**Screening crystals of space group F-43m for a given band gap**

The goal is a crystal with a band gap of 6.772 eV. A deviation of up to 0.200 eV is accepted. There are 11 crystals of space group F-43m to choose from. We calculate them one by one with mBJ in VASP. All structures were first relaxed with PBE. The calculations here used those structures.

Each candidate is listed below with its known mean atomic mass.

| candidate | mean atomic mass (u) |
|---|---|
| BaTiSnPbO6 | 60.7 |
| SrTiSnPbO6 | 55.7 |
| K2MgSnO4 | 35.7 |
| SiCO4 | 17.3 |
| K2ZrZnO4 | 37.3 |
| K2MgPbO4 | 46.7 |
| ZnAl4CdO8 | 29.6 |
| SiGeO4 | 27.5 |
| KNaNbSbO6 | 37.3 |
| HfSiO4 | 45.1 |
| RbClO4 | 30.8 |

Earlier work on crystals of space group F-43m shows a trend. A higher mean atomic mass mostly comes with a smaller band gap. The next candidate is chosen with this in mind.

1. First comes K2ZrZnO4. Its result is 4.514 eV.
2. Since the result is too low, SiGeO4 comes next. Its mean atomic mass of 27.5 u is lower. The calculation gives 6.694 eV.

This is the crystal that was looked for. The search took two runs.